Which of these 12 crystals of space group P31m that contain nitrogen has a band gap of 6.411 eV, within 0.200 eV? Each candidate is calculated in turn, with HSE06@PBE in GPAW. The atomic positions and cells were relaxed with PBE before this step. The mean atomic mass of each candidate is already known:

| candidate | mean atomic mass (u) |
|---|---|
| Al5GaN6 | 24.06 |
| Al3GaIn2P5N | 45.77 |
| Al5InN6 | 27.81 |
| Al2GaB3P3N3 | 24.25 |
| Ga6P5N | 48.93 |
| Al2In3BN6 | 41.11 |
| AlGa5N6 | 38.30 |
| B6P5N | 19.48 |
| AlGa2B3P3N3 | 27.82 |
| Al5BN6 | 19.15 |
| B6Sb5N | 57.31 |
| AlB5N6 | 13.76 |

Earlier results for crystals of space group P31m that contain nitrogen show a trend. Those with a higher mean atomic mass mostly have a smaller band gap. This guides the choice.

For Al5InN6, the first candidate, the calculation gives 4.175 eV. Too low. Next comes a crystal with a lower mean atomic mass, AlB5N6 (13.76 u). Result: 6.532 eV. This is the crystal that was sought.